This search sought the strain along [010] under uniaxial stress giving TiTa3C4 (Pmmm) a density of 11.93 g/cm³, within 0.02 g/cm³. All runs used PBE with GPAW. Runs were possible only at -1.5, 0, +1.5 and +3 %.

At 0 %, the first run gave 12.06 g/cm³. The value so far was too high. Since stretching a crystal usually lowers its density, the next run used +1.5 %, which gave 11.93 g/cm³. This was within the tolerance, and the search for 11.93 g/cm³ ended after two runs.